# MoSi2 (I4/mmm): setting the Drude plasma energy through the choice of pressure

I searched for the pressure that gives MoSi2 (I4/mmm) a Drude plasma energy of 2.585 eV, accepting a deviation of 0.009 eV. All runs used PBEsol with GPAW 26.7.0. No settings other than 0, 3, 6 and 12 GPa can be used for the runs.

At 0 GPa, the calculation gives 2.406 eV. Since the starting point was an extreme setting and the result was too low, the search can only move in one direction. The next candidate is 3 GPa, and it yields 2.455 eV. Drawing a straight line through the two most recent points puts the target near 11.0 GPa, so the next run is at 12 GPa, the closest setting available, and it yields 2.589 eV. The result is within the tolerance, which ends the search after three runs.